The aim is a minimum direct gap of 4.42 eV for BaSrZrSnO6 (F-43m), with a tolerance of 0.02 eV. The required biaxial strain in the (001) plane is located by a series of PBE calculations in CP2K 2026.2. The calculations were carried out on structures that had already been relaxed with PBEsol. The settings considered here are restricted to -0.8, 0, +0.8 and +1.6 %.

An initial run is made at -0.8 % and results in 4.53 eV. The first calculation used the setting at one end of the range and gave a value above the target. The search was accordingly restricted to the remaining side, where +0.8 % yielded 4.28 eV. From a straight line through the two most recent results, the target is expected at about -0.10 %. The run is made at 0 %, the nearest available setting, and gives 4.42 eV. The result is therefore sufficiently close to the target of 4.42 eV, and no further runs were needed.